One candidate at a time, PBE calculations in VASP 6.6.1 are used to find which of 11 crystals that contain oxygen reaches a minimum direct gap of 1.461 eV, to within 0.100 eV.

Values of formation energy for the candidates are known from earlier calculations and are given in the following table.

```
candidate  structure  formation energy (eV/atom)
YTaNbAlO8         P2                     -2.9977
NiSbO3            R3                     -1.0341
MgZnMo2O8         P2                     -2.0637
Y2SiGeO7          Pm                     -2.9159
Zr2HfSiO8      P-4m2                     -2.9576
Zn4SiSnO8       P2/m                     -1.6180
LaY3O6            R3                     -3.5234
Sr2ScNbO6       Pmm2                     -3.0905
ScInO3          R-3c                     -2.4194
HfTiO4         P-4m2                     -3.1783
MgHfTa2O8         P2                     -3.0575
```

Previous results show that, for crystals that contain oxygen, the formation energies and minimum direct gaps mostly move in opposite directions: a higher formation energy goes with a smaller minimum direct gap. The choice was made accordingly. The search begins with Sr2ScNbO6, which gives 1.747 eV. The value exceeds the target. A higher formation energy is chosen, that of Y2SiGeO7 (-2.9159 eV/atom), giving 4.208 eV. Contrary to expectation, Y2SiGeO7 lies further from the target. So the formation energy alone does not decide the outcome, and the search goes on. To bring the value down, NiSbO3 is calculated (formation energy -1.0341 eV/atom, higher): 0.839 eV. A straight line through the last two results puts the target at a formation energy of about -1.3815 eV/atom. Of those left, Zn4SiSnO8 comes nearest (-1.6180 eV/atom) and gives 1.529 eV. This matches the target within the tolerance, and the search ends with this crystal.